At which strain along [100] under uniaxial stress does Ta2WGe6 (C222) have a density of 11.31 g/cm³, within 0.02 g/cm³? Calculations with PBE in GPAW 26.7.0 provide the answer. It is worth keeping in mind that the runs are limited to a fixed set of settings, namely -4.5, -3, -1.5 and 0 %.

The first run, at 0 %, gives 11.25 g/cm³. Our current result is too low. We know from physics that stretching a crystal usually lowers its density. This points to -1.5 % as the next setting, and the calculation gives 11.36 g/cm³. At this point the target of 11.31 g/cm³ is bracketed by the neighbouring settings -1.5 % and 0 %, yet both results still miss the tolerance. The closest result belongs to -1.5 %, namely 11.36 g/cm³. If we join the two results by a straight line, it crosses the target at about -0.8 %.